**Searching among crystals that contain bismuth for a chosen formation energy**

The search here runs through 14 crystals that contain bismuth, looking for a formation energy of −1.230 eV/atom within 0.060 eV/atom. Each candidate is calculated in turn with PBE, using VASP 6.6.1. For every candidate, the mean atomic mass is known in advance, as follows.

```
candidate      structure  mean atomic mass (u)
CoBiSb            P2_1/c                 129.9
ScPb2BiO6           Imm2                  76.4
AlGa2BiP4             Pm                  62.4
PbBi              P4/mmm                 208.1
BiSb3Te4Se2           Pm                 124.3
Ni3SnBi            P-6m2                 100.8
AlRuBi2O6           Pmm2                  64.2
Sr6BiSbN2          Fm-3m                  88.4
Li2BiSbO6           P4/m                  44.1
BaMnPbBi            Imm2                 152.1
Rb2Bi3              Fmmm                 159.6
In2Au2Bi            P3m1                 166.5
Al2BiAs              R3m                  84.5
Ba3Mg2Hf3Bi10       Amm2                 171.4
```

A useful pattern holds for crystals that contain bismuth in earlier results: a higher mean atomic mass mostly comes with a higher formation energy.

1. Starting with Ni3SnBi, the calculation gives 0.017 eV/atom.
2. Too high, then. Next is Li2BiSbO6, whose mean atomic mass of 44.1 u is lower, and it yields −1.270 eV/atom.

This is the crystal the search was looking for, found after two runs.